MgFe2O4 (I4_1/amd): biaxial strain in the (100) plane required for a given density

The biaxial strain in the (100) plane is sought at which MgFe2O4 (I4_1/amd) has a density of 4.415 g/cm³ (tolerance 0.006 g/cm³). Runs are done with PBEsol in VASP 6.6.1. Only 0, +0.8, +1.6 and +2.4 % are available as settings for the runs.

Starting at 0 %, the result is 4.491 g/cm³. The result so far is too high, and stretching a crystal usually lowers its density. On that basis the search continues with +0.8 %, which returns 4.453 g/cm³.

Fitting a straight line to the last two results puts the target near +1.60 %. A run at +1.6 %, the nearest available setting, yields 4.416 g/cm³. That meets the target of 4.415 g/cm³ within the set tolerance, so no further runs are needed.